Finding a crystal with a set minimum direct gap among crystals with the wurtzite structure

Goal: find among 12 crystals with the wurtzite structure a crystal whose minimum direct gap is 3.792 eV, within 0.200 eV. Each candidate was calculated separately with TASK in GPAW. All calculations started from structures that had been relaxed with PBEsol.

The mean atomic mass was already known for every candidate and is listed below.

```
candidate  mean atomic mass (u)
AlP                       28.98
GaN                       41.87
BeO                       12.51
ZnO                       40.69
ZnS                       48.72
CdS                       72.23
BeSe                      43.99
InN                       64.41
AlN                       20.49
GaAs                      72.32
ZnSe                      72.18
GaP                       50.35
```

We used a trend from earlier results for crystals with the wurtzite structure: those with a higher mean atomic mass mostly have a smaller minimum direct gap.

We started with AlN, which gave 5.796 eV.

The value was above the target. We moved to a higher mean atomic mass and took ZnO (40.69 u), which gave 2.045 eV.

A linear estimate gave about 31.28 u for the mean atomic mass. The closest candidate left was AlP, with 28.98 u, and it came out at 3.806 eV.

So this was the crystal in question, found after three runs.